Among 8 films that contain titanium, we looked for one with a density of states at the Fermi level of 1.92 states/eV per atom, within 0.02 states/eV per atom. The density of states at the Fermi level was calculated with PBEsol in the unnamed plane-wave code, candidate by candidate. Earlier calculations gave the mean nearest-neighbour distance of each candidate. The table lists them.

| candidate | crystal structure | film | mean nearest-neighbour distance (Å) |
|---|---|---|---|
| Ti2Nb3Si5C10(11-20) | – | 8 Å, Ti at the surface | 1.90 |
| HfTiGe2(010) | P2_1/m | 7.6 Å | 2.57 |
| Ti3Ag(111) | Cu3Au type | 9.3 Å | 2.79 |
| TiTaSi2(010) | Pmc2_1 | 5.0 Å | 2.48 |
| HfTi2TaSi4(010) | – | 10 Å, Hf at the surface | 2.48 |
| TiN(110) | rock salt | 4.5 Å | 2.04 |
| Ti2N(101) | I4_1/amd | 11.2 Å | 2.00 |
| Ti2TaVSi4(010) | – | 10 Å, V at the surface | 2.45 |

Among films that contain titanium, a larger mean nearest-neighbour distance had mostly gone with a higher density of states at the Fermi level in earlier results. We used this to choose.

The first candidate was TiTaSi2(010). Its density of states at the Fermi level came out as 1.05 states/eV per atom. The value fell short, so we moved to a larger mean nearest-neighbour distance. Ti3Ag(111), at 2.79 Å, gave 1.91 states/eV per atom. The crystal matched the target. We stopped here.